Tuning the band gap of Al2Se3 (R3) by biaxial strain in the (0001) plane

Target: a band gap of 1.395 eV for Al2Se3 (R3), within 0.010 eV. Setting varied: biaxial strain in the (0001) plane. Method: r2SCAN in VASP. Keep in mind that the calculations are available at 0, +0.75, +1.5 and +2.25 % and at no other settings.

Starting at +2.25 %, we obtain 1.301 eV. Starting from an extreme setting, the first result was too low. Settings on that side are exhausted by definition, so we move inward to +1.5 %. The result there is 1.394 eV. That result is close enough to the target, and the search ends.